### The effective hole mass of crystals that contain gallium: a targeted search

Which of 12 crystals that contain gallium has an effective hole mass of 2.151 mₑ, within 0.080 mₑ? The effective hole mass was calculated for one candidate at a time with PBEsol in CP2K. The geometries were taken from an earlier relaxation performed with PBE. The minimum direct gap of each candidate is known from earlier calculations and is listed in the table below.

```
candidate          minimum direct gap (eV)
Al6GaP7 (R3m)                         1.99
Al6GaSb7 (R3m)                        0.53
ScAlGa2N4 (P-42m)                     2.63
Y2Sc3GaN6 (Cm)                        0.74
Al6GaAs7 (R3m)                        1.07
ScGaSi2O7 (C2)                        3.85
Sc2GaInO6 (P-3m1)                     1.88
Ba4TaGaO8 (C2/m)                      3.29
YSc2GaN4 (R3m)                        1.41
AlGa4P5 (Cm)                          1.73
Al3Ga2BN6 (P3m1)                      2.80
Al3GaB2N6 (P3m1)                      3.43
```

The selection is guided by earlier results for crystals that contain gallium: in these, a larger minimum direct gap mostly goes with a larger effective hole mass.

The search begins with Al3Ga2BN6, which gives 0.651 mₑ. As the result falls short of the target, the search moves to a larger minimum direct gap. The next candidate, ScGaSi2O7 (3.85 eV), yields 2.168 mₑ. This crystal meets the target within the tolerance and is the one sought.